**Searching point defects in crystals that contain scandium for a target substitution energy**

The search covers 9 point defects in crystals that contain scandium and seeks a substitution energy of 0.90 eV, within 0.10 eV. The substitution energy of each candidate is calculated separately with PET-OMat-S+D3(BJ) in UPET 0.3.1.

The table below lists the change in volume per atom of every candidate, taken from earlier calculations.

| candidate | crystal structure | defect | change in volume (%) |
|---|---|---|---|
| Sc2Si2O7 | C2/m | Sb-doped, cell of 33 atoms | 2.734 |
| ScTaPb2O6 | Amm2 | Sb-doped, cell of 30 atoms | 0.204 |
| Sc2S3 | Fddd | Sb-doped, cell of 40 atoms | 1.037 |
| Sc2InN3 | Immm | Al-doped, cell of 30 atoms | −1.570 |
| Y2Sc3GaN6 | P3m1 | Sr-doped, cell of 48 atoms | 0.864 |
| YScInN3 | P3m1 | Hg-doped, cell of 24 atoms | 1.055 |
| ScZnAlO4 | R3m | Ga-doped, cell of 28 atoms | 0.266 |
| Sc3AlN4 | R-3m | Ge-doped, cell of 32 atoms | 0.304 |
| YScAl2N4 | P2/m | Zn-doped, cell of 32 atoms | 1.080 |

For point defects in crystals that contain scandium, earlier results indicate that the change in volume per atom and the substitution energy mostly rise together: a larger change in volume per atom tends to accompany a higher substitution energy. The choice of candidates follows this.

First, Zn-doped YScAl2N4 is calculated, giving a substitution energy of 3.19 eV. Too high a value calls for a smaller change in volume per atom, so Sb-doped ScTaPb2O6 (0.204 %) follows. It gives 0.85 eV. With this result the search for a crystal matching 0.90 eV is complete.